How we set the volume per atom of Zn3CuGe2O6 (P4mm) by changing the pressure

We used VASP with rev-vdW-DF2 to work out which pressure gave Zn3CuGe2O6 (P4mm) a volume per atom of 12.780 Å³, allowing 0.050 Å³ either way. Only the settings 0, 1.5, 3 and 6 GPa are admissible for the calculations.

Our first try was at 0 GPa, which came out at 13.839 Å³. At this point the value was too high. We knew that pressure lowers the volume per atom, so we moved to 1.5 GPa, which gave 13.477 Å³. Going by a straight line through the two latest results, the target sat at roughly 4.4 GPa. The closest setting on offer was 3 GPa, which came out at 13.199 Å³. We drew a straight line through the last two points, which hit the target near 5.3 GPa. We ran at 6 GPa, the closest setting we had, and got 12.752 Å³. So we had hit the target within the tolerance and stopped.